At which strain along [001] under uniaxial stress does the volume per atom of ZnCdSe2 (P-4m2) reach 25.632 Å³, within 0.007 Å³? Calculations with PBE+D3 in CP2K answer this. We can compute the crystal only at -3, -2, -1 and 0 %.

Starting at 0 %, we get 25.771 Å³. The current value is too high. It is known that stretching a crystal usually gives it more volume, so the search shifts to -2 % and finds 25.676 Å³. A linear estimate places the target around -2.9 %. We take the nearest setting, -3 %, and obtain 25.629 Å³. That is within the tolerance, so the search stops here.